Solution: the biaxial strain in the (110) plane needed for a given strain normal to the plane of ZrHf2NbO8 (P-4m2)

At which biaxial strain in the (110) plane does the strain normal to the plane of ZrHf2NbO8 (P-4m2) reach −0.518 %, within 0.050 %? Calculations with PBEsol in VASP 6.6.1 answer this. Keep in mind that the crystal can be computed at -1, -0.5, +0.5 and +1 % only.

The first run, at −1 %, gives 0.494 %. The value so far is too high. Since a crystal that is stretched in a plane usually gets thinner across it, the next setting to try is +0.5 %, which gives −0.247 %.

A linear estimate based on the last two runs gives about +1.05 %. Running at the nearest setting, +1 %, yields −0.495 %. The search is therefore complete after three runs, with the result within the tolerance.